The question here is at which pressure the volume per atom of Y2MnFeO6 (P-6m2) reaches 11.23 Å³, within 0.05 Å³, and calculations with PBEsol in the unnamed plane-wave code are used to answer it. At our disposal are runs at the settings 0, 4, 8 and 16 GPa and at no others, and it is within this set that the answer has to be found.

Starting at 0 GPa, one obtains 12.25 Å³.

It is known that pressure lowers the volume per atom. With the current value too high, this fixes the side on which the search must continue, and the run with 4 GPa returned 11.97 Å³.

A linear estimate from the last two results places the target at about 14.6 GPa, so the next run is made at 16 GPa, the closest setting available, and gives 11.23 Å³.

This lies within the tolerance, and the search ends here.